**Finding the biaxial strain in the (111) plane at which BAs (zinc blende) reached a chosen density**

I wanted to know at which biaxial strain in the (111) plane the density of BAs (zinc blende) would come to 5.081 g/cm³, within 0.010 g/cm³. This was worked out with PBEsol calculations in VASP 6.6.1. We were able to run the calculations at -1.6, -0.8, 0, +0.8 and +1.6 % and at no other settings.

I started at +0.8 %, which gave 5.149 g/cm³.

At this point the value was too high. From physics, stretching a crystal usually lowers its density. Following this, +1.6 % was run next and gave 5.078 g/cm³. The result was within the tolerance, and the search ended here after two runs.